Which of these 9 crystals of two elements has a minimum direct gap of 1.07 eV, within 0.04 eV? I calculated the minimum direct gap one candidate at a time with optB88-vdW in CP2K 2026.2.

Earlier calculations give the formation energy of every candidate, listed below.

```
candidate,structure,formation energy (eV/atom)
SrS3,Aea2,-1.30
AsCl5,P2_1/c,-0.57
PtI2,P2_1/c,-0.40
Si11Ge,Pmm2,0.01
SnS2,CdI2 type,-0.48
MoS2,P6_3/mmc,-1.07
ZrCl4,C2/c,-2.10
Si7Ge,P-43m,0.01
ZrI4,P2/c,-1.39
```

The choice leans on earlier results for crystals of two elements, where a higher formation energy has mostly meant a smaller minimum direct gap.

Candidate 1 is PtI2, with a minimum direct gap of 0.87 eV.

The result is below the target, so the next candidate should have a lower formation energy. AsCl5 has -0.57 eV/atom and comes out at 1.06 eV.

That matches the target of 1.07 eV, and the search is done after two runs.